The question here is at which biaxial strain in the (001) plane the mean nearest-neighbour distance of Cd4HgS5 (Imm2) reaches 2.544 Å, within 0.001 Å. I answered it with PET-MAD-S 1.6+D3(BJ) calculations in UPET 0.3.1. The set of possible settings is 0, +1, +2 and +3 %, and no others can be run.

A first run is made at 0 %. It gives 2.534 Å. So far the result is too low. Since stretching a crystal usually moves its atoms apart, the next setting should be +1 %. The run with +1 % gives 2.537 Å. A straight line through the last two runs reaches the target at about +3.3 %. The nearest available setting is +3 %. It gives 2.544 Å. The target of 2.544 Å is met within the tolerance. The search took three runs.

The next table summarizes the runs. Each row is one run, in the order it was made.

| strain (%) | mean nearest-neighbour distance (Å) |
|---|---|
| 0 | 2.534 |
| 1 | 2.537 |
| 3 | 2.544 |